Candidate by candidate, r2SCAN calculations in the unnamed code test 12 crystals that contain lithium for a formation energy within 0.0600 eV/atom of −1.1612 eV/atom. Each candidate's mean nearest-neighbour distance comes from earlier calculations and appears in the table below.

| candidate | mean nearest-neighbour distance (Å) |
|---|---|
| LiCo2Si (Heusler) | 2.3420 |
| Li2MgSb (P4/mmm) | 2.9989 |
| Cs2LiGaH4F2 (C2/m) | 2.0510 |
| LiCuBrCl (P3m1) | 2.3844 |
| Li3InCo2O6 (C2/m) | 1.9710 |
| CsLiWO4 (F-43m) | 2.0377 |
| LiAlSi (P4/nmm) | 2.5862 |
| Li2BiAsO6 (P4/m) | 1.9662 |
| LiZrTa (P6_3/mmc) | 2.7506 |
| LiAlCo4Se8 (F-43m) | 2.3804 |
| Li2CuPS4 (I-4) | 2.1876 |
| LiAuSe (P6_3/mmc) | 2.7272 |

For crystals that contain lithium, earlier results link the two properties: where the mean nearest-neighbour distance is larger, the formation energy is mostly higher too. That pattern steers the search.

1. We begin with Li2MgSb, which gives −0.4846 eV/atom.
2. Since the value lies above the target, we choose LiAuSe for its smaller mean nearest-neighbour distance, 2.7272 Å. Its result is −0.5486 eV/atom.
3. Too high. We turn to LiCuBrCl, whose mean nearest-neighbour distance is smaller at 2.3844 Å, and obtain −1.1866 eV/atom.

With that, the search finds its crystal and ends.